Picking one of the crystals of two elements by its elastic constant C11

Among 8 crystals of two elements, one with an elastic constant C11 of 49.3 GPa is wanted. Results within 8.0 GPa count as a match. The elastic constant C11 comes from PET-OMat-S+D3(BJ) calculations in UPET 0.3.1, done for one candidate after another. For each candidate, the mean nearest-neighbour distance is already known from earlier work. The table shows these values.

| candidate | structure | mean nearest-neighbour distance (Å) |
|---|---|---|
| ZnTe | wurtzite | 2.6363 |
| VI2 | CdI2 type | 2.8141 |
| InSb | zinc blende | 2.8380 |
| BN | zinc blende | 1.5605 |
| In2O3 | P-3m1 | 2.1721 |
| AlP | R-3m | 2.2937 |
| Gd2O3 | P-3m1 | 2.3107 |
| HgTe | zinc blende | 2.8377 |

Earlier results for crystals of two elements show a trend. Those with a larger mean nearest-neighbour distance mostly have a lower elastic constant C11. We use this to guide the choice. The search begins with Gd2O3. Its elastic constant C11 is 233.4 GPa. This is too high. The next choice is ZnTe, which has a larger mean nearest-neighbour distance of 2.6363 Å. Its result is 78.6 GPa. The last two results define a straight line. On this line, the target lies at a mean nearest-neighbour distance of about 2.6979 Å. The next candidate is VI2, with 2.8141 Å. It gives 66.1 GPa. Since the value is too high, the search moves to a larger mean nearest-neighbour distance. The next candidate is InSb, with 2.8380 Å. It gives 47.7 GPa. The result lies within the tolerance. This crystal is the answer, found after four runs.